## Matching a chosen formation energy within a set of crystals that contain aluminium

We want to find, among 12 crystals that contain aluminium, one with a formation energy of −3.0180 eV/atom give or take 0.1000 eV/atom. Each candidate is calculated in turn using Quantum ESPRESSO with PBE.

The table below lists the volume per atom of each candidate, taken from earlier calculations.

| candidate | structure | volume per atom (Å³) |
|---|---|---|
| Al2CoRu | P4/mmm | 12.638 |
| Al2Ga2Sb2AsP | Pm | 25.978 |
| TiAl | P4/mmm | 16.210 |
| AlIn2Bi3 | P3m1 | 37.731 |
| AlAg5 | P2/m | 17.441 |
| AlGa6InN8 | P-42m | 12.088 |
| AlCu2Rh | P4/mmm | 12.905 |
| TiNbAl4CuRu | Pmm2 | 15.208 |
| Y2ScAlO6 | Fm-3m | 11.476 |
| TiAlCoNi | Pmmm | 12.602 |
| AlInSbP | R3m | 27.969 |
| Al3In | I4/mmm | 19.228 |

In earlier results for crystals that contain aluminium, the formation energy was mostly higher where the volume per atom was larger. We use that to pick the next candidate. The first candidate is AlAg5, and its formation energy comes out at −0.0358 eV/atom. We need to come down, so we try Y2ScAlO6, whose volume per atom of 11.476 Å³ is smaller. The calculation gives −3.1349 eV/atom. Going by a straight line through the last two points, the target should sit at a volume per atom of about 11.701 Å³. The best match still available is AlGa6InN8, with 12.088 Å³. Its result is −0.4900 eV/atom. This is where the search stops. Judging by the results and the guiding rule, a matching crystal would have a volume per atom somewhere between 11.476 Å³ and 12.088 Å³. Among the candidates not yet tried, none lies there. The closest result so far is −3.1349 eV/atom, for Y2ScAlO6.